**Screening films with (001) faces by electron affinity**

Which of 10 films with (001) faces reaches an electron affinity of 4.085 eV, within 0.100 eV, is settled by calculation. With LDA in VASP, the candidates are treated one at a time.

The table below lists the band gap of each candidate, as known from earlier calculations.

```
candidate	crystal structure	film	band gap (eV)
MgSe(001)	rock salt	10.9 Å	1.947
Si(001)	diamond	9.5 Å, H-capped	1.151
PdAs2(001)	Pa-3	6.0 Å	0.149
MgF2(001)	rutile	6.0 Å	6.243
AgTcO4(001)	I4_1/a	11.1 Å	1.030
LiF(001)	rock salt	17.6 Å	7.152
WPbO4(001)	I4_1/a	5.8 Å	2.500
Ta2O5(001)	C2/m	13.8 Å	2.056
BaSrSnO4(001)	–	13 Å, Sr at the surface	2.807
ScTaO4(001)	P2/c	5.1 Å	2.801
```

For films with (001) faces, previous results indicate that the band gap and the electron affinity tend to move in opposite directions, those with a larger band gap mostly having a smaller electron affinity. We use this to pick candidates. The first candidate is AgTcO4(001), whose electron affinity comes out as 6.058 eV. Since the value is too high, the next candidate is BaSrSnO4(001), with a larger band gap of 2.807 eV. Its result is 2.115 eV. A straight line through the last two results puts the target at a band gap of about 1.919 eV. Of the remaining candidates, MgSe(001) comes nearest, at 1.947 eV, and it gives 3.595 eV. This is too low, so the next candidate should have a smaller band gap: Si(001), with a band gap of 1.151 eV. It gives 4.018 eV. With this, the crystal that matches the target of 4.085 eV has been found.